Setting the volume per atom of NaMgHBr2 (Pmmm) by variation of pressure

The question addressed was at what pressure the volume per atom of NaMgHBr2 (Pmmm) would be 20.51 Å³, with a tolerance of 0.06 Å³. It was answered by a series of PBEsol calculations in Quantum ESPRESSO. Runs were possible only at the following settings: 0, 0.5, 1, 1.5 and 2 GPa.

The search began at 0 GPa, where the result was 20.82 Å³. The current value was too high, and because pressure lowers the volume per atom, the search turned to the side this implied. At 0.5 GPa the result was 20.50 Å³. As this was within the tolerance, the search stopped at that point. Exactly 20.51 Å³ would be reached, by interpolation between the runs, at about 0.484 GPa.